### Which of the crystals that contain cobalt has the wanted mean nearest-neighbour distance?

We search 12 crystals that contain cobalt for a crystal whose mean nearest-neighbour distance is 2.443 Å to within 0.030 Å. Each candidate is calculated separately with vdW-DF-cx, using SIESTA.

The following table lists the candidates together with their known mean atomic mass.

| candidate | mean atomic mass (u) |
|---|---|
| MnFeCoPd (Pmmm) | 69.03 |
| CoSi2 (fluorite) | 38.37 |
| CoTe (NiAs type) | 93.27 |
| InCoNi (P3m1) | 77.48 |
| In2Co3 (P-3m1) | 81.29 |
| TaCo2Ag (P4/mmm) | 101.67 |
| CoNi (P4/mmm) | 58.81 |
| CoSi (P2_13) | 43.51 |
| CrCoO3 (R3c) | 31.79 |
| CoNiSi (half-Heusler) | 48.57 |
| Li2NbCo3O8 (R-3m) | 29.40 |
| CoNi2Si2Ge (Pm) | 50.85 |

The choice is guided by earlier results for crystals that contain cobalt, in which a higher mean atomic mass mostly goes with a larger mean nearest-neighbour distance.

MnFeCoPd is the first candidate. Its result is 2.545 Å. The result lies above the target, so we pick CoNi, whose mean atomic mass of 58.81 u is lower. Its result is 2.429 Å. This crystal therefore meets the target of 2.443 Å, and the search is complete.